# Finding the pressure that gives W2MoS6O3 (Cmmm) the wanted lattice parameter c

I looked for the pressure at which W2MoS6O3 (Cmmm) has a lattice parameter c of 3.749 Å, allowing 0.001 Å either way, using PBEsol in VASP. Please keep in mind that the runs are restricted to 0, 1, 2 and 3 GPa.

The starting point was 0 GPa, where the result was 3.771 Å. With the result too high, I relied on the fact that pressure usually shortens the lattice parameters. That points towards 1 GPa, which gave 3.763 Å.

A linear estimate from the last two runs places the target at about 2.7 GPa. I ran the nearest available setting, 3 GPa, and obtained 3.748 Å. As this is within the tolerance, no further runs were needed. The search took three runs in total.